Which of 10 crystals of space group Imm2 that contain nitrogen has a shear modulus of 81.3 GPa, within 3.0 GPa? The shear modulus is calculated with MACE-MPA-0 in MACE, one candidate at a time.

For every candidate, earlier calculations provide the formation energy, listed below.

| candidate | formation energy (eV/atom) |
|---|---|
| Ti3Nb2C2N3 | -1.1974 |
| Hf3MoN2 | -1.0737 |
| Zr3MoN2 | -1.0337 |
| ZrHfTi2NbN5 | -1.6004 |
| ZrHfVN3 | -1.3615 |
| ZrHf4C2N3 | -1.5311 |
| Ti3MoN2 | -1.1238 |
| YScInN3 | -1.1060 |
| HfTiNbN3 | -1.5158 |
| Hf3Sn3N8 | -0.7086 |

Among crystals of space group Imm2 that contain nitrogen, a higher formation energy has mostly gone with a lower shear modulus in earlier results. That is used here to pick candidates.

We start with Ti3Nb2C2N3. Its shear modulus comes out at 158.7 GPa. That is too high, so a crystal with a higher formation energy is next: Hf3Sn3N8, whose formation energy is -0.7086 eV/atom. It gives 72.5 GPa. Below target. Next is Zr3MoN2, chosen for its lower formation energy (-1.0337 eV/atom), and it gives 71.6 GPa. The result for Zr3MoN2 moved away from the target, against the rule of thumb, so formation energy is not all that counts. The search goes on. Since the value falls short, we turn to YScInN3, with a lower formation energy of -1.1060 eV/atom. The result is 105.8 GPa. The last two results, taken on a straight line, suggest a formation energy of roughly -1.0542 eV/atom. Nearest to that among the rest is Hf3MoN2 (-1.0737 eV/atom), giving 82.4 GPa. This is the crystal we were looking for, found after five runs.